Which biaxial strain in the (001) plane gives SiGeS4 (I-4) an effective electron mass of 0.92 mₑ, within 0.01 mₑ? We find out by calculation with PBEsol in VASP. Runs are available only at -1, 0, +1 and +2 %.

At 0 %, the first run yields 0.78 mₑ. The value lies below the target. One point does not fix the direction. So we try -1 % next, which gives 0.73 mₑ. Draw a straight line through the last two results. It meets the target near +2.8 %. We run the nearest setting, +2 %, and get 0.92 mₑ. The target was 0.92 mₑ. This result lies within the tolerance, so we stop after three runs.